At which biaxial strain in the (0001) plane does the density of WN (P6_3/mmc) reach 16.016 g/cm³, within 0.070 g/cm³? We answer this with PBEsol calculations in VASP 6.6.1. Runs can be performed at -3, -1.5, 0, +1.5 and +3 %, but not at any intermediate setting.

Our first run is at 0 % and gives 16.396 g/cm³.

Because stretching a crystal usually lowers its density, a value that is too high points toward +1.5 %. That run gives 16.055 g/cm³. That result meets the target of 16.016 g/cm³ within the tolerance, and we stop after two runs.